The aim here is a Fermi velocity of 5.69 ×10⁵ m/s for MoC (WC type), accurate to 0.01 ×10⁵ m/s, and the setting to vary is the pressure. All runs use PBE in Quantum ESPRESSO. We should keep in mind that runs can only be made at the following settings: 0, 3, 6, 9 and 12 GPa.

At 0 GPa, the starting point, the result is 5.50 ×10⁵ m/s.

The first run used a setting at one end of the available range, and its value came out too low. Only settings on one side remain, so the next run uses 3 GPa. It gives 5.55 ×10⁵ m/s.

A straight line through the last two runs reaches the target at about 11.4 GPa. The nearest available setting is 12 GPa, and it gives 5.69 ×10⁵ m/s.

That lies within the tolerance of the target, so the search ends here.